# Finding the pressure at which Hf4CN3 (I4/mmm) reaches a target volume per atom

The goal is a volume per atom of 11.100 Å³ for Hf4CN3 (I4/mmm), within 0.030 Å³, by adjusting the pressure. The runs below were done with PBEsol in VASP. The set of settings is fixed at 0, 4, 8, 12 and 16 GPa, and runs outside that set are not possible.

A first run at 4 GPa comes out at 11.389 Å³.

Here it helps to recall that pressure lowers the volume per atom. The value is currently too high, so the next run uses 12 GPa and gives 11.102 Å³.

That is within tolerance of the target, so the search stops here.